## Selecting among crystals of space group P-42m by formation energy

Among 15 crystals of space group P-42m, one with a formation energy of −0.94 eV/atom, within 0.10 eV/atom, is sought. Calculations use SevenNet-0 in SevenNet 0.13.0, one candidate per run. The volume per atom of each candidate is known from earlier calculations and is listed below.

| candidate | volume per atom (Å³) |
|---|---|
| ZrCoAs | 17.27 |
| ZrHf2GeO8 | 10.97 |
| Al4SbAsP2 | 23.28 |
| Si5Sn2Pb | 26.52 |
| InAgO | 20.91 |
| MgCd2Cu3P4 | 18.59 |
| NaLaTi4Pb2O12 | 12.17 |
| Si5GeSn2 | 23.80 |
| LiAgO | 15.38 |
| Zr2HfGeO8 | 11.11 |
| Zn2CdSb2P4 | 24.34 |
| ZrHf2NbO8 | 11.30 |
| In4SbAsP2 | 29.57 |
| HfSn3O8 | 11.82 |
| Zn5CdSb4 | 26.85 |

Earlier results for crystals of space group P-42m show that those with a larger volume per atom mostly have a higher formation energy. This guides the choice of the next candidate.

The first candidate is Zn5CdSb4, with a formation energy of 0.07 eV/atom. InAgO follows, chosen for its smaller volume per atom of 20.91 Å³. Result: −0.36 eV/atom. Estimating linearly, the target corresponds to a volume per atom of about 12.90 Å³. NaLaTi4Pb2O12, at 12.17 Å³, is run next and gives −2.70 eV/atom. A straight-line estimate gives a volume per atom of about 18.74 Å³. Of the remaining candidates, MgCd2Cu3P4 at 18.59 Å³ is nearest. Result: −0.06 eV/atom. From a straight line through the last two points, the target lies at a volume per atom of roughly 16.45 Å³. ZrCoAs, with 17.27 Å³, comes closest and gives −0.50 eV/atom. A straight line through the last two results puts the target at a volume per atom of about 15.95 Å³. Closest among those left is LiAgO (15.38 Å³), which gives −0.87 eV/atom. With this result inside the tolerance, this crystal is the answer. The search ends.